At which pressure does the mean nearest-neighbour distance of La2AlFeO6 (P4/mmm) reach 2.036 Å, within 0.003 Å? I answered this with CHGNet 0.3.0 calculations in the chgnet package. I have 0, 5, 10 and 20 GPa to choose from when setting up runs, and nothing in between.

First run: 0 GPa, result 2.068 Å.

The result so far is too high. Since pressure usually brings the atoms closer together, I moved to 10 GPa, which gives 2.037 Å. This meets the target of 2.036 Å within the tolerance, and I stopped after two runs.